## Matching a mean nearest-neighbour distance within crystals that contain lead

We search 8 crystals that contain lead for a mean nearest-neighbour distance of 3.28 Å within 0.02 Å, running PET-OMat-S in UPET for one candidate after another.

The candidates and their known mean atomic masses are listed here.

| candidate | structure | mean atomic mass (u) |
|---|---|---|
| Cs2MgPbBr6 | P4/mmm | 98 |
| CdCu2PbTe4 | I-42m | 120 |
| CsPbI2Cl | Pmmm | 126 |
| Si4Ge5Pb | Cm | 68 |
| Na2GePbS4 | C2/m | 57 |
| CdPbSeS | Pmm2 | 108 |
| ZnPbSeS | P3m1 | 96 |
| MgZnPb6Te8 | P2/m | 147 |

Earlier results for crystals that contain lead show that those with a higher mean atomic mass mostly have a larger mean nearest-neighbour distance. This guides the choice of the next candidate.

We start with CdPbSeS. Its mean nearest-neighbour distance comes out as 2.74 Å. The value falls short. CsPbI2Cl, with a higher mean atomic mass of 126 u, is tried next and gives 3.29 Å. This is within tolerance: CsPbI2Cl gives 3.29 Å for a target of 3.28 Å, after two runs.